Target: maximum gap near the Fermi level = 0.56 eV ± 0.01 eV. Candidates: 8 arsenic-doped crystals. Method: r2SCAN+D3(BJ) in VASP, one candidate per run. For each candidate, the distance to the site's neighbours is available from earlier calculations. The values are these:

| candidate | crystal structure | defect | mean distance to neighbours (Å) |
|---|---|---|---|
| InTe | R3m | As-doped, cell of 28 atoms | 2.6157 |
| Ga2SeS | R3m | As-doped, cell of 32 atoms | 2.3908 |
| W4SeS7 | P3m1 | As-doped, cell of 36 atoms | 2.5316 |
| W2Mo2Se7S | Pm | As-doped, cell of 24 atoms | 2.5082 |
| W4Se5S3 | P3m1 | As-doped, cell of 36 atoms | 2.5223 |
| InSbTe2Se | R3m | As-doped, cell of 35 atoms | 3.0131 |
| W2Mo2Se3S5 | P3m1 | As-doped, cell of 36 atoms | 2.5191 |
| Hf2Se3S | P3m1 | As-doped, cell of 24 atoms | 2.6390 |

Among arsenic-doped crystals, a larger distance to the site's neighbours has in earlier results mostly gone with a smaller maximum gap near the Fermi level. The choice of candidates follows this rule.

1. Starting with As-doped InSbTe2Se, the calculated maximum gap near the Fermi level is 0.46 eV.
2. Since the value lies below the target, As-doped Hf2Se3S is chosen for its smaller distance to the site's neighbours of 2.6390 Å. It yields 0.49 eV.
3. The value is below the target, which calls for a smaller distance to the site's neighbours. As-doped W4SeS7, at 2.5316 Å, gives 0.61 eV.
4. A straight line through the last two results puts the target at a distance to the site's neighbours of about 2.5763 Å. Of the crystals left, As-doped InTe comes nearest, with 2.6157 Å, and gives 0.49 eV.

The closest result, 0.61 eV, belongs to As-doped W4SeS7. According to the results and the rule that guided the search, the wanted crystal should have a distance to the site's neighbours of at least 2.5316 Å and at most 2.6157 Å. Since no untried candidate lies in this range, the search ends here, after four runs.